We search 11 crystals that contain magnesium for one with a band gap of 1.336 eV, within 0.100 eV. One candidate at a time is calculated with RPBE in SIESTA. The crystal structures were relaxed beforehand with a different method, PBEsol.

We already know the mean atomic mass of each candidate. These values are listed here.

```
candidate,mean atomic mass (u)
MgZnSiSnO6 (R3),33.2
MgZn3Si2Sn2O12 (R3),35.3
MgCd3Se3S (R3m),78.8
MgZn3CdTe5 (R3m),97.1
MgGeN2 (P3m1),31.2
MgScGaO4 (R3m),29.0
MgAlInO4 (R3m),32.9
Mg6ScAl2GaO12 (Pm),23.0
MgZn4Cd3O8 (Cm),46.9
MgS (P6_3mc),28.2
MgCu3O4 (P3m1),34.9
```

The choice is guided by earlier results for crystals that contain magnesium. In these, the crystals with a higher mean atomic mass mostly have a smaller band gap.

1. First, MgScGaO4 is calculated. The result is a band gap of 3.435 eV.
2. To lower the result, we choose a higher mean atomic mass. The candidate MgCd3Se3S (78.8 u) gives 1.277 eV.

This result is within the tolerance, so this is the crystal being sought.